This entry determines the biaxial strain in the (001) plane at which the volume per atom of Cs2IBr (Heusler) reaches 43.46 Å³, within 0.10 Å³, using PBEsol calculations in VASP 6.6.1. Calculations are available only at the following settings: -1.6, -0.8, 0, +0.8 and +1.6 %.

Starting at 0 % yields 42.44 Å³.

The value so far is too low. Since stretching a crystal usually gives it more volume, the next setting is +0.8 %, on the side this points to. It gives 42.94 Å³.

The last two runs, joined by a straight line, point to roughly +1.63 %. +1.6 % is the closest setting available and yields 43.45 Å³.

The search is complete after three runs, since the result lies within the tolerance.